The aim is to find the share of S replaced by Te at which Cd4SeS3 (Cm) has a band gap of 1.317 eV, to within 0.002 eV. Calculations were performed with HSE06 using VASP 6.6.1. Results exist for the settings 0, 33.3, 66.7 and 100 % only. Intermediate settings were not computed.

The run at 66.7 %, the first of the series, gives 1.311 eV. The value is too low, and a single point does not indicate the direction of change. A second run at 100 % gives 1.299 eV.

The last step moved away from the target, so the next run is made on the other side, at 33.3 %. It gives 1.317 eV. The search therefore ends, having required three runs in total.